**Screening crystals with the wurtzite structure by lattice parameter a**

We look for a lattice parameter a of 3.491 Å, within 0.050 Å, among 11 crystals with the wurtzite structure. The candidates are calculated one after the other with LDA, run in CP2K. The table below gives the mean atomic mass of each candidate, which is known in advance.

| candidate | mean atomic mass (u) |
|---|---|
| InBi | 161.90 |
| ZnSe | 72.18 |
| InN | 64.41 |
| CuS | 47.80 |
| AlN | 20.49 |
| SnO | 67.35 |
| ScSe | 61.96 |
| BN | 12.41 |
| AgBr | 93.89 |
| ZnO | 40.69 |
| GaN | 41.87 |

Among crystals with the wurtzite structure, a higher mean atomic mass has mostly gone with a larger lattice parameter a in earlier results. This helps us decide which candidate to try.

The search opens with ZnSe, whose lattice parameter a turns out to be 3.943 Å.

We are above the target, so the next crystal should have a lower mean atomic mass. GaN fits, with 41.87 u, and gives 3.167 Å.

The last two results define a straight line. It reaches the target at a mean atomic mass of roughly 54.53 u, so we take CuS, with 47.80 u. The result is 3.518 Å.

The result lies within the tolerance, so we have found the crystal we wanted after three runs.